This entry searches 15 crystals that contain oxygen for one whose mean nearest-neighbour distance is 2.2037 Å to within 0.0200 Å. Candidates are calculated one after another with r2SCAN, using VASP.

What is known beforehand is the mean atomic mass of each candidate, as given below.

```
candidate              mean atomic mass (u)
Sr3HfMn2O9 (P4/mmm)                      46
Nb2SbPO10 (Pm)                           36
Cu2SiO4 (I-42m)                          31
CaZr2PbO6 (P4/mmm)                       53
CsRbSb2O6 (Fm-3m)                        56
Mg3Zn2Cd3O8 (Pmm2)                       42
Ba2HfNbO6 (P4/mmm)                       64
Ti3SiO8 (Immm)                           25
Zr2Al2O7 (C2/m)                          32
Ba3Ta2PbO9 (P6_3/mmc)                    75
NaTaO2 (P6_3/mmc)                        59
LaScTaNbO8 (P2)                          49
AlGaOs4O8 (F-43m)                        70
Zn2Al3GaO8 (Cm)                          29
GePbCO (P3m1)                            77
```

Earlier results for crystals that contain oxygen show that those with a higher mean atomic mass mostly have a larger mean nearest-neighbour distance, and this guides the choice of candidates.

1. The search opens with Ti3SiO8, for which the result is 1.8541 Å.
2. That is too low, so a crystal with a higher mean atomic mass is chosen next: NaTaO2, whose mean atomic mass is 59 u. It gives 2.1918 Å.

This meets the target of 2.2037 Å within the tolerance, so this crystal is the match, after two runs.